### Tuning the mean nearest-neighbour distance of Si (C2/m) through the share of Si replaced by Ge

The question was what share of Si replaced by Ge brings the mean nearest-neighbour distance of Si (C2/m) to 2.4478 Å, give or take 0.0050 Å. I searched for the answer with Tersoff in LAMMPS. Runs are possible only at 0, 37.5, 62.5, 75 and 100 %.

Starting at 37.5 %, I got a value of 2.3737 Å. This was too low. To see which way the value moves, I ran 75 % as well and got 2.4175 Å.

That moved toward the target, though not enough. I continued to 100 % and got 2.4474 Å. This meets the target of 2.4478 Å within the tolerance, and I ended the search after three runs.